## Matching a required band gap within a set of crystals of space group R-3m

Among 10 crystals of space group R-3m, one is sought whose band gap equals 4.08 eV within 0.20 eV. The candidates are calculated one after the other with HSE03 in VASP. Before these calculations, the structures were relaxed with PBE.

Already known for all candidates is the mean atomic mass, listed in the table below.

```json
[
  {"candidate": "CaTi4Se8", "mean atomic mass (u)": 66.41},
  {"candidate": "Li4ICl3", "mean atomic mass (u)": 32.63},
  {"candidate": "LaAuO2", "mean atomic mass (u)": 91.97},
  {"candidate": "Sn2TeSe", "mean atomic mass (u)": 111.00},
  {"candidate": "ZrRuN2", "mean atomic mass (u)": 55.08},
  {"candidate": "ScInN2", "mean atomic mass (u)": 46.95},
  {"candidate": "SiGe3", "mean atomic mass (u)": 61.49},
  {"candidate": "InCuO2", "mean atomic mass (u)": 52.59},
  {"candidate": "Na2BrCl", "mean atomic mass (u)": 40.33},
  {"candidate": "GeSnTe2", "mean atomic mass (u)": 111.63}
]
```

The choice is guided by earlier results for crystals of space group R-3m: where the mean atomic mass is higher, the band gap mostly takes a smaller value. Starting with GeSnTe2, the calculated band gap is 0.40 eV. Since the value is too low, a candidate with a lower mean atomic mass is chosen, namely ZrRuN2 (55.08 u). The calculation gives 1.43 eV. As the value falls short of the target, the next candidate should have a lower mean atomic mass. This is Li4ICl3, at 32.63 u, which gives 4.05 eV. This crystal is therefore the one sought, and the search ends.